Using r2SCAN+D3(BJ) in GPAW, we calculate the ionisation energy of 8 films that contain silicon one at a time until one reaches 6.42 eV, within 0.06 eV. All structures had been relaxed with PBEsol before the properties were calculated with a different method. Each candidate has already had its band gap calculated, and these earlier results are summarised below.

```
candidate       crystal structure             film  band gap (eV)
SiGeO4(100)                  P2_1            4.4 Å            5.0
SiC(110)              zinc blende  9.2 Å, H-capped            2.4
Si3N4(0001)                P6_3/m            5.8 Å            2.8
SiGeSn2(11-20)                R3m  4.3 Å, H-capped            2.0
Si2Sn(11-20)                 P3m1  6.2 Å, H-capped            1.7
SrSi2(11-20)                 R-3m            5.8 Å            0.2
BeSiP2(11-20)                 R3m           10.8 Å            0.4
GeSiC2(11-20)                 R3m  9.5 Å, H-capped            2.5
```

Earlier results for films that contain silicon show that those with a larger band gap mostly have a higher ionisation energy, and we use this to guide the choice of the next candidate.

The first candidate is SiGeSn2(11-20), whose ionisation energy comes out at 5.07 eV. As this falls short, the next choice is Si3N4(0001), whose band gap of 2.8 eV is larger, and its result is 6.42 eV. This is the crystal we were looking for, so the search ends here after two runs.